Adjustment of biaxial strain in the (0001) plane to reach a prescribed in-plane stress for Ge3Sn (P-3m1)

At which biaxial strain in the (0001) plane does the in-plane stress of Ge3Sn (P-3m1) come to −1.88 GPa, within 0.20 GPa? This is answered by GFN1-xTB calculations carried out in tblite. Only -1.6, -0.8, +0.8 and +1.6 % are supported as settings for new runs.

At +1.6 %, a value of 1.60 GPa is obtained.
It is known that more stretching needs more tensile stress. With the current value too high, −0.8 % was therefore chosen next, and −0.99 GPa was obtained.
A linear estimate from the last two runs puts the target near −1.62 %. At −1.6 %, the closest setting available, −2.00 GPa is obtained.
The target of −1.88 GPa is thus met within the tolerance, and the search is concluded after three runs.